Which of 8 films with (11-20) faces has an ionisation energy of 6.9 eV, within 0.1 eV? To answer this, we calculate the ionisation energy of one candidate after another with r2SCAN+D3(BJ)-ATM in the unnamed code. It should be mentioned that the crystal structures had been relaxed with PBE before these values were calculated. We begin from the values of band gap found in earlier calculations, which are given for each candidate in the table.

| candidate | crystal structure | film | band gap (eV) |
|---|---|---|---|
| Ge3Sn(11-20) | R3m | 6.4 Å, H-capped | 1.175 |
| MgZn3Se2S2(11-20) | P3m1 | 6.0 Å | 2.902 |
| ZnHg2SeS2(11-20) | P3m1 | 6.2 Å | 1.427 |
| Al2Ga3AsP4(11-20) | R3m | 7.9 Å | 1.568 |
| Zn2Hg3Te3Se2(11-20) | R3m | 8.9 Å | 1.173 |
| CsKPtBr3Cl3(11-20) | R3m | 7.5 Å | 2.170 |
| Ga5As4P(11-20) | R3m | 6.0 Å | 0.598 |
| AlInAs2(11-20) | R3m | 6.3 Å | 0.724 |

Earlier results for films with (11-20) faces show that those with a larger band gap mostly have a higher ionisation energy as well. This guides the choice of the next candidate.

The search starts at Ga5As4P(11-20), whose calculated ionisation energy is 5.3 eV.

The result falls short of the target. We therefore turn to CsKPtBr3Cl3(11-20), whose band gap is larger at 2.170 eV, and obtain 6.9 eV.

This crystal is therefore the one sought, and the search ends here.